Calculations with PBE in VASP were used to find the biaxial strain in the (001) plane at which CaFeSO (Cmc2_1) has a volume per atom of 16.911 Å³, within 0.010 Å³. Runs can be performed at -1.5, -1, -0.5 and 0 %, and at no other setting.

The initial run at -1 % resulted in 16.761 Å³. So far the result is too low. It is known that stretching a crystal usually gives it more volume. The search therefore moves to 0 %. There the value is 16.910 Å³. This meets the tolerance. In total, the search required two runs.